Selection of a crystal with a target volume per atom from crystals that contain cadmium

The target is a volume per atom of 11.731 Å³, within 0.600 Å³, among 11 crystals that contain cadmium. The volume per atom is obtained for one candidate at a time from PBEsol calculations in GPAW 26.7.0.

The table below lists the candidates together with their mean atomic masses, which are already known.

```json
[
  {"candidate": "MnCdS2", "structure": "P3m1", "mean atomic mass (u)": 57.9},
  {"candidate": "CdGeO3", "structure": "R-3c", "mean atomic mass (u)": 46.6},
  {"candidate": "Mg2Zn3CdO6", "structure": "R3", "mean atomic mass (u)": 37.8},
  {"candidate": "LaCdCuPt", "structure": "F-43m", "mean atomic mass (u)": 127.5},
  {"candidate": "Cd4Pb2Te3Se3", "structure": "P3m1", "mean atomic mass (u)": 123.6},
  {"candidate": "LiCdB2", "structure": "P-3m1", "mean atomic mass (u)": 35.2},
  {"candidate": "ZnCd3Se4", "structure": "P-43m", "mean atomic mass (u)": 89.8},
  {"candidate": "BeCd3SeS3", "structure": "R3m", "mean atomic mass (u)": 65.2},
  {"candidate": "CdSn2As2", "structure": "R-3m", "mean atomic mass (u)": 99.9},
  {"candidate": "CdSiAs2", "structure": "I-42d", "mean atomic mass (u)": 72.6},
  {"candidate": "ZnCd3Te4", "structure": "Cmmm", "mean atomic mass (u)": 114.1}
]
```

For crystals that contain cadmium, earlier results indicate that the volume per atom is mostly larger where the mean atomic mass is higher. The choice of the next candidate follows this.

For MnCdS2, the first candidate, the calculated volume per atom is 22.884 Å³.

This is too high, so a crystal with a lower mean atomic mass is taken next: LiCdB2, whose mean atomic mass is 35.2 u. It gives 12.072 Å³.

Having reached the target after two runs, the search ends with this crystal.